Screening crystals that contain platinum by formation energy

The task is to find which of 14 crystals that contain platinum has a formation energy of -1.114 eV/atom, to within 0.040 eV/atom. Calculations with SevenNet-l3i5 in SevenNet give the formation energy of one candidate at a time. Earlier calculations give the volume per atom of each candidate, as the table below lists.

```
candidate,structure,volume per atom (Å³)
Mn3Pt,Cu3Au type,12.377
Cs4PtRhF12,P-3m1,20.105
MnFeNi9Pt,P4mm,11.361
Na2PtH6,Fm-3m,11.038
Ni3Pt,Cu3Au type,12.151
Co4NiCu2Pt,P2/m,11.874
Ti2Al9NiPt3,R3,16.494
CoNi3PdPt3,P-4m2,13.206
NiPdPt4Ge3,Pm,15.398
Y4Ni3PtSb4,P-43m,22.140
Zr4CoPt3Si4,Pm,16.212
LaCdCuPt,F-43m,21.123
Co2PtIr,I-4m2,13.038
Al8Ni6CuPt,Pmmm,12.502
```

For crystals that contain platinum, earlier results link a larger volume per atom to a lower formation energy in most cases, and the search relies on this link.

The search starts with Mn3Pt, whose formation energy comes out at -0.030 eV/atom. Too high, so we pick a crystal with a larger volume per atom. The choice is Cs4PtRhF12, at 20.105 Å³, which gives -2.243 eV/atom. The linear estimate from the two latest results points to a volume per atom near 16.162 Å³. The closest remaining candidate is Zr4CoPt3Si4, at 16.212 Å³, which yields -1.092 eV/atom. This crystal fits the target of -1.114 eV/atom, and the search concludes after three runs in total.